This section searches 10 crystals of space group C222_1 for one with a density of 4.49 g/cm³, within 0.10 g/cm³, calculating one candidate at a time with r2SCAN in the unnamed plane-wave code. Already available for all candidates is the mean atomic mass, listed here.

```json
[
  {"candidate": "SiCO4", "mean atomic mass (u)": 17.35},
  {"candidate": "GeO2", "mean atomic mass (u)": 34.88},
  {"candidate": "SnSe2", "mean atomic mass (u)": 92.22},
  {"candidate": "AlB2Sb3", "mean atomic mass (u)": 68.98},
  {"candidate": "AlGa2Sb3", "mean atomic mass (u)": 88.62},
  {"candidate": "Ga2CuPSeS", "mean atomic mass (u)": 57.50},
  {"candidate": "Se2C", "mean atomic mass (u)": 56.65},
  {"candidate": "SiS2", "mean atomic mass (u)": 30.74},
  {"candidate": "BaSrSi4", "mean atomic mass (u)": 56.22},
  {"candidate": "Mg2CdHg2Te5", "mean atomic mass (u)": 120.02}
]
```

In earlier results for crystals of space group C222_1, those with a higher mean atomic mass were mostly the ones with a higher density. This is used to pick the next candidate.

1. The search begins with Ga2CuPSeS, which gives 4.73 g/cm³.
2. With the value above the target, BaSrSi4 is tried next for its lower mean atomic mass of 56.22 u. The result is 3.82 g/cm³.
3. Too low. Moving to a higher mean atomic mass, the next choice is Se2C (56.65 u), which yields 4.48 g/cm³.

With this crystal found, the search is complete after three runs.